**Screening crystals that contain molybdenum for a wanted electron–phonon coupling constant**

Which of these 13 crystals that contain molybdenum has an electron–phonon coupling constant of 0.558, to within 0.030? We work through them one at a time with PBEsol in the unnamed plane-wave code. For each candidate, the Fermi velocity is known from earlier calculations and is given in the following table.

```
candidate         mean Fermi velocity (×10⁵ m/s)
MoB (Cmcm)                                   5.9
TaMoC2 (P-3m1)                               3.9
NbVMo2 (P4/mmm)                              6.8
Ti2NiMo (P4/mmm)                             2.9
WMoN2 (P3m1)                                 3.7
TaCo2Mo (Cmmm)                               4.0
Al2Mo (P4/mmm)                               4.3
VMo (CsCl type)                              6.9
V3Mo (P4/mmm)                                3.8
TiTaMo2 (P2/m)                               4.0
TaW2Mo (P4mm)                                7.5
WMo (P4/nmm)                                 5.3
Ti2Mo (P-3m1)                                2.8
```

A useful guide for crystals that contain molybdenum: in earlier results, a higher Fermi velocity mostly came with a smaller electron–phonon coupling constant. We choose candidates with this in mind.

The first candidate is TaW2Mo. Its electron–phonon coupling constant comes out as 0.201. Too low. The next candidate is MoB, with a lower Fermi velocity of 5.9 ×10⁵ m/s, and it gives 0.560. The result lies within the tolerance, so this crystal is the one we wanted.